Which of 11 crystals of four elements has a formation energy of -1.42 eV/atom, within 0.10 eV/atom? We calculate formation energy for one candidate at a time, at the PBE level with GPAW 26.7.0. Below, the candidates are listed with their known mean atomic mass.

| candidate | structure | mean atomic mass (u) |
|---|---|---|
| V4Co4Si3Sn | P-43m | 54 |
| Mn3NiPdPt | Pmm2 | 88 |
| CoCu2SnTe4 | C2 | 102 |
| BaSrAl4Ga4 | C2/m | 61 |
| Zr3Ti3MoN7 | Cm | 44 |
| NiPdPt4Si3 | Pm | 114 |
| Zn4Te2SeS | P4mm | 78 |
| Sr2ZrHfS6 | P-3m1 | 64 |
| La2AsClF2 | P4mm | 71 |
| SrNbAl2O6 | P-3m1 | 33 |
| TiIrRu2O8 | Pmmm | 48 |

Earlier results for crystals of four elements indicate that those with a higher mean atomic mass mostly have a higher formation energy, which is used to guide the search. Starting with V4Co4Si3Sn yields -0.42 eV/atom. A lower mean atomic mass is needed, and SrNbAl2O6 (33 u) is calculated next, returning -2.57 eV/atom. From a straight line through the two latest points, the target lies near a mean atomic mass of 44 u. We calculate Zr3Ti3MoN7, at 44 u, and obtain -1.47 eV/atom. This identifies the crystal sought, which concludes the search.